I sought the biaxial strain in the (001) plane at which the minimum direct gap of AlGa2As3 (Imm2) reaches 1.38 eV within 0.04 eV, using GLLB-SC calculations in GPAW. All calculations start from structures that I relaxed previously with PBEsol. Calculations can be carried out only at the following settings: 0, +1.5, +3 and +4.5 %.

I began at 0 % and obtained 1.63 eV. Starting from an extreme setting gave a value that was too high. With every remaining setting on one side, +3 % was tried next, and the result was 1.07 eV. A straight line through the last two runs reaches the target at about +1.3 %. The nearest available setting is +1.5 %, which gave 1.35 eV. With this value inside the tolerance, I stopped the search after three runs in total.